Using HSEsol in the unnamed plane-wave code, we calculate the electron affinity of 13 films that contain aluminium one at a time until one comes to 4.43 eV, within 0.09 eV. The crystal structures had been relaxed beforehand with a different method, PBEsol. The band gap of each candidate is known from earlier calculations and is listed below.

```
candidate	crystal structure	film	band gap (eV)
Al3InSb3As(11-20)	R3m	4.3 Å	1.363
Al2TeC(11-20)	R3m	9.1 Å	1.079
GaAlN2(11-20)	R3m	7.8 Å	3.137
Sc3AlN4(010)	C2/m	4.6 Å	1.234
Al4SbAsP2(11-20)	R3m	10.0 Å	0.890
AlInSbAs(11-20)	P3m1	8.6 Å	1.788
AlInCu2O4(10-10)	P-3m1	13.3 Å	1.612
Y3AlN4(11-20)	R-3m	5.0 Å	0.902
InAlN2(11-20)	R-3m	6.2 Å	0.356
YAlO3(11-20)	R-3c	10.5 Å	5.660
ScZnAlO4(11-20)	R3m	8.0 Å	4.724
Al2GaInN4(100)	I-4	11.4 Å	1.030
GaAlP2(11-20)	R3m	9.6 Å	1.560
```

In earlier results for films that contain aluminium, candidates with a larger band gap have mostly had a smaller electron affinity, which points the search in a useful direction.

The search begins with Al3InSb3As(11-20), which gives 3.26 eV.

The value is below the target, so we turn to a crystal with a smaller band gap. For InAlN2(11-20), at 0.356 eV, the result is 4.66 eV.

A straight line through the last two results puts the target at a band gap of about 0.521 eV. Of the candidates left, Al4SbAsP2(11-20) comes nearest (0.890 eV), and it gives 4.51 eV.

That matches 4.43 eV within the tolerance, so this crystal is the one sought, found after three runs.